Locating the pressure at which Hf (hcp) attains a given Drude plasma energy

For Hf (hcp), the pressure is sought at which the Drude plasma energy equals 4.240 eV to within 0.004 eV. The calculations employ PBEsol and were run in the unnamed plane-wave code. It should be noted that results can be obtained only at 0, 1, 2 and 4 GPa.

The initial run was made at 1 GPa and produced 4.259 eV.

The result lies above the target. Since one run alone does not indicate the direction of change, a further calculation was performed at 4 GPa. It gave 4.324 eV.

A straight line through the last two runs reaches the target at about 0.1 GPa. The nearest available setting is 0 GPa, which gave 4.240 eV.

This value agrees with the target of 4.240 eV within the tolerance, and the search ends here.